Choosing the shear strain between [001] and [010] at which BaTiO3 (Amm2) attains a required band gap

We want the shear strain between [001] and [010] at which BaTiO3 (Amm2) has a band gap of 2.117 eV, within 0.007 eV. To find it, runs are made with PBEsol in the unnamed plane-wave code. Only the settings 0, +0.75, +1.5 and +2.25 % are available for calculation.

The search starts at 0 %. The result there is 2.146 eV. With the first setting already at the limit of the range and its result too high, every remaining candidate lies on one side. Next in line is +1.5 %, with a result of 2.066 eV. A straight line through the last two runs reaches the target at about +0.54 %. The nearest available setting is +0.75 %, which gives 2.116 eV. That is close enough to the target to count, and the search ends here.

All of the runs set out above are collected in the following table, in the order in which they were made.

| strain (%) | band gap (eV) |
|---|---|
| 0 | 2.146 |
| 1.5 | 2.066 |
| 0.75 | 2.116 |